Finding one of the crystals of space group P4/mmm with the wanted volume per atom

We set out to find which of 12 crystals of space group P4/mmm has a volume per atom of 40.1 Å³, within 0.6 Å³, calculating the volume per atom with RPBE in VASP 6.6.1 for one candidate at a time.

The following table lists the candidates together with their mean atomic mass, known in advance.

| candidate | mean atomic mass (u) |
|---|---|
| CoRh | 80.92 |
| NbWC2 | 75.19 |
| AgSbSe2 | 96.89 |
| Ti2CoPt | 87.44 |
| Ti2NbAl5 | 40.44 |
| Ti2MnIr | 85.72 |
| BaCa2PbSe | 100.73 |
| ScInN2 | 46.95 |
| ScGaN2 | 35.67 |
| HfRuSn2O6 | 61.30 |
| ScAlN2 | 24.99 |
| SrFeCO2 | 37.49 |

For crystals of space group P4/mmm, previous results indicate that the volume per atom tends to be larger where the mean atomic mass is higher, and the choice of the next candidate followed this trend.

Our starting point was ScAlN2, for which the calculation gave 10.4 Å³. That was lower than wanted, so the search continued with BaCa2PbSe, which has a higher mean atomic mass at 100.73 u. Its result was 40.1 Å³. This brought the search to an end after two runs: BaCa2PbSe gives 40.1 Å³, as close to 40.1 Å³ as required.